Aim: find the biaxial strain in the (100) plane at which Ba2ZrNbO6 (P4/mmm) has a volume per atom of 13.590 Å³, within 0.020 Å³, using PBEsol in VASP 6.6.1. We can run at -2.4, -1.6, -0.8 and 0 % only.

Starting at 0 % gives 14.064 Å³. Stretching a crystal usually gives it more volume. With the current value too high, the next setting is −1.6 %, which yields 13.748 Å³. The linear estimate from the last two runs is about −2.40 %, so the next run is at −2.4 %, the nearest setting: 13.593 Å³. This is within tolerance of the target, so the search ends.